Which of 9 crystals that contain antimony has an effective electron mass of 0.355 mₑ, within 0.020 mₑ? We calculate the effective electron mass with LDA in Quantum ESPRESSO 7.5, one candidate at a time. The crystal structures come from an earlier relaxation with PBEsol.

We know the band gap of each candidate from earlier calculations, and the table shows these values.

| candidate | structure | band gap (eV) |
|---|---|---|
| Al5SbAs4 | R3m | 0.54 |
| Al3SbAs2 | Imm2 | 1.00 |
| B3SbP2 | I-4m2 | 0.44 |
| NaSbTeSe | R3m | 0.76 |
| CsSb2Se4 | P-1 | 0.80 |
| Cs3Sb2Cl9 | P321 | 2.15 |
| Li2TaSbO6 | R3 | 3.09 |
| Rb3Sb2Cl9 | P321 | 2.21 |
| B6SbAsP4 | C222 | 0.74 |

Among crystals that contain antimony, a larger band gap mostly goes with a larger effective electron mass, as earlier results show. The search uses this to choose its candidates.

Starting with Al5SbAs4, we find an effective electron mass of 0.325 mₑ.

Too low, so we pick a crystal with a larger band gap, namely B6SbAsP4 at 0.74 eV. It yields 0.349 mₑ.

That matches the target of 0.355 mₑ, and the search stops after two runs.